# HfVCu2O4 (P4/mmm): adjusting pressure to reach a required mean nearest-neighbour distance

We seek the pressure for which the calculated mean nearest-neighbour distance of HfVCu2O4 (P4/mmm) equals 2.129 Å within 0.002 Å. All runs use PBEsol in VASP. Only the settings 0, 4, 8 and 16 GPa can be computed.

The first run, at 0 GPa, gives 2.141 Å.

Result so far: too high. Physical basis for the next step: pressure usually brings the atoms closer together. Next setting: 4 GPa, giving 2.130 Å.

The result lies within the tolerance of the target value, and the search stops after two runs.